The task is to find, among 12 crystals that contain molybdenum, one whose band gap is 0.55 eV to within 0.03 eV. Each candidate is calculated in turn with optB88-vdW in CP2K. The crystal structures used here had been relaxed beforehand with r2SCAN+D3(BJ).

To guide the search, we use the mean atomic mass of each candidate, which is already available:

```
candidate   structure  mean atomic mass (u)
TaWMo2S8         Imm2                  67.8
Mo2TeSe3         P3m1                  92.7
MoSeS           P-6m2                  69.0
W3MoTe2Se6       Pmm2                 114.7
Ti2WMoS8           Pm                  52.7
VMoS4            C2/m                  45.9
W2Mo2Se3S5         Cm                  79.7
WMoTe2Se2          Pm                 115.5
WMo3Se4S4        P3m1                  76.3
Mo2Se3S        Pmn2_1                  76.8
NbMo3S8          Imm2                  53.1
Nb2WMoS8         Pmm2                  60.2
```

Earlier calculations on crystals that contain molybdenum show that the band gap mostly increases with the mean atomic mass. This rule, which we apply only to crystals that contain molybdenum, guides the choice.

1. Our first choice is Ti2WMoS8, which gives 0.00 eV.
2. We are below the target, so we move to Mo2Se3S, with a higher mean atomic mass of 76.8 u. Its result is 0.82 eV.
3. Drawing a straight line through the last two points, we expect the target near a mean atomic mass of 68.9 u. The closest remaining candidate is MoSeS, at 69.0 u, which yields 0.57 eV.

This is the crystal we were looking for, so the search ends after three runs.